From 9 crystals with the rutile structure, a crystal with an electronic permittivity of 4.07, within 0.08, was sought. Each candidate was calculated individually with PBE in VASP.

Previously calculated values of the minimum direct gap for the candidates are summarised below.

| candidate | minimum direct gap (eV) |
|---|---|
| MgF2 | 6.852 |
| CaCl2 | 5.344 |
| PbCl2 | 3.229 |
| SrCl2 | 5.256 |
| CaF2 | 6.733 |
| ZnF2 | 3.457 |
| CeO2 | 1.994 |
| MgH2 | 4.557 |
| BeF2 | 8.704 |

For crystals with the rutile structure, previous results indicated that a larger minimum direct gap was mostly accompanied by a lower electronic permittivity. This trend was used to choose the next candidate.

The first candidate was CaCl2, for which the electronic permittivity came out as 2.74. The value was below the target. A crystal with a smaller minimum direct gap, PbCl2 at 3.229 eV, was calculated next and yielded 4.02. With this result, the crystal that was looked for had been found.